The task is to find the share of Sc replaced by Al at which the band gap of ScN (rock salt) reaches 0.741 eV, within 0.100 eV. Calculations with r2SCAN+rVV10 in VASP answer it. Only 0, 25, 50, 75 and 100 % can be used. Other settings are not available for runs.

The search starts at 0 %. The result is 0.307 eV. The first run used the setting at one end of the range. Its value was too low. Only settings on one side remain. The next run uses 50 %. It gives 1.109 eV.

The last two runs suggest, on a straight line, a setting of about 27 %. The nearest available one is 25 %. At 25 %, the value is 0.785 eV. This lies within the tolerance. The search took three runs.